### The pressure at which RbI (rock salt) reaches a target band gap

This section searches for the pressure that brings the band gap of RbI (rock salt) to 3.46 eV, within 0.01 eV. All runs use PBEsol+SOC in Elk 10.4.9. We first relax all structures with r2SCAN and then carry out the calculations on them. The calculations are possible at 0, 0.5, 1 and 1.5 GPa and at no other setting.

We begin with a run at 0 GPa, which gives 3.40 eV. I start at one end of the range, and the result falls short. This leaves settings on one side only. With 1 GPa, the value becomes 3.53 eV.

Drawing a straight line through the last two results, we place the target at about 0.46 GPa. At 0.5 GPa, the nearest setting we can use, the result is 3.47 eV. The result falls within the tolerance, so no further run is needed.